**A crystal with the wanted minimum optical phonon frequency among crystals of space group Pm that contain nitrogen**

Using UPET 0.3.1 with PET-OMat-S, candidates among 13 crystals of space group Pm that contain nitrogen are calculated one by one until one has a minimum optical phonon frequency of 103.13 cm⁻¹, within 3.00 cm⁻¹. The table below gives the bulk modulus of the candidates as found in earlier calculations.

| candidate | bulk modulus (GPa) |
|---|---|
| Ta3Nb2VN6 | 329 |
| HfSn2N4 | 91 |
| Si3Sn3N8 | 132 |
| Ga4SbAs2N | 63 |
| Al3GaP2N2 | 117 |
| Y4Sc2InBN8 | 115 |
| YAlIn2N4 | 126 |
| AlGa4In3N8 | 147 |
| AlIn2AsN2 | 85 |
| YScGa2N4 | 134 |
| HfGe5N8 | 150 |
| ScInN2 | 177 |
| YScAl2N4 | 141 |

Guide for the choice: in earlier results for crystals of space group Pm that contain nitrogen, bulk modulus and minimum optical phonon frequency mostly rise together.

1. Starting with HfGe5N8, the minimum optical phonon frequency comes out at 61.34 cm⁻¹.
2. The result is below target. Next comes ScInN2, whose bulk modulus is higher at 177 GPa, and it gives 102.88 cm⁻¹.

It meets the target of 103.13 cm⁻¹. This is the crystal sought.